Calculations with LDA in CP2K serve to locate the strain along [0001] under uniaxial stress at which GaAlSb2 (R3m) reaches a mean nearest-neighbour distance of 2.605 Å, within 0.001 Å. Runs are possible at -2.25, -1.5, -0.75 and 0 % only, so the answer has to be one of these settings.

Starting at 0 %, the calculation gives 2.629 Å. With the value too high, the choice of the next setting follows from the fact that stretching a crystal usually moves its atoms apart. It is -1.5 %, with a result of 2.614 Å.

Drawing a straight line through the last two results puts the target at about -2.40 %. Of the available settings, -2.25 % is nearest, and it gives 2.605 Å. That result lies close enough to 2.605 Å, so no further run is needed.